The share of Cl replaced by Br at which the formation energy of Li6VCl8 (Fm-3m) reaches -1.760 eV/atom, within 0.010 eV/atom, is determined from calculations with r2SCAN in GPAW. The set of settings for which runs are possible is limited to 0, 25, 50, 87.5 and 100 %.

The initial run is performed at 87.5 % and gives -1.781 eV/atom.

With the value too low and the direction of change not yet known, a second setting, 100 %, is tried. This gives -1.755 eV/atom.

Since the deviation from -1.760 eV/atom is within the tolerance, this setting was accepted and the search was terminated after two runs.

Interpolating between the results, a value of exactly -1.760 eV/atom corresponds to a setting of approximately 97.6 %.